The aim is to find the biaxial strain in the (100) plane at which Si3Ge (P-4m2) has a mean nearest-neighbour distance of 2.400 Å, to within 0.003 Å. The runs use PBEsol in VASP. The choice is limited to -3, -1.5, 0, +1.5 and +3 %. Settings in between can't be run.

The search begins at 0 %, with a result of 2.371 Å. The value so far is too low. Since stretching a crystal usually moves its atoms apart, the next setting to try is +1.5 %. It gives 2.384 Å. The linear estimate from the last two runs is about +3.3 %. The closest available setting is +3 %, and it gives 2.399 Å. This meets the target, and we stop.